**Finding the pressure that gives Sr2ZrHfO6 (Amm2) a chosen density**

At which pressure does the density of Sr2ZrHfO6 (Amm2) reach 6.50 g/cm³, within 0.01 g/cm³? Calculations with AM05 in SIESTA 5.4.2 answer this. Calculations are available only at the following settings: 0, 2, 4 and 6 GPa.

We start at 0 GPa and obtain 6.42 g/cm³. The value so far is too low. Since pressure raises the density, the next setting should lie on the side this indicates, so we try 4 GPa. It gives 6.57 g/cm³.

A straight line through the last two runs reaches the target at about 2.1 GPa. The nearest available setting is 2 GPa, which gives 6.50 g/cm³. This lies close enough to the target, and we stop here.